### TiSi2 (Cmcm): finding the strain along [010] under uniaxial stress that gives a chosen density

Which strain along [010] under uniaxial stress brings the density of TiSi2 (Cmcm) to 3.991 g/cm³, within 0.005 g/cm³? Calculations with PBE, carried out in VASP 6.6.1, settle this. Only the settings -2, -1, 0, +1 and +2 % can be computed.

A first calculation at 0 % gives 4.017 g/cm³. At this stage the value is too high. Because stretching a crystal usually lowers its density, the search moves to +2 %. The result is 3.963 g/cm³. A straight line through the last two runs reaches the target at about +1.0 %. The nearest available setting is +1 %, and it gives 3.990 g/cm³. This value is close enough to the target of 3.991 g/cm³. No further run is needed.